Suppose we need the mean nearest-neighbour distance of AlGa3Sb4 (Amm2) to be 2.6801 Å, to within 0.0100 Å. At which share of Sb replaced by As does that happen? Calculations with MACE-MPA-0 in MACE can tell us. Keep in mind that runs can only be done at the following settings: 0, 25, 50, 75 and 100 %.

At 75 %, the first run comes out at 2.5075 Å. That is too low. With only one run, we do not yet know which way to go, so a second run is made at 50 %. It gives 2.5521 Å. We are moving the right way but have not arrived. A run further on, at 25 %, gives 2.5935 Å. That moved toward the target but fell short. The next run is at 0 %, further along, and gives 2.6843 Å. Since this lies within the tolerance, no further runs are needed.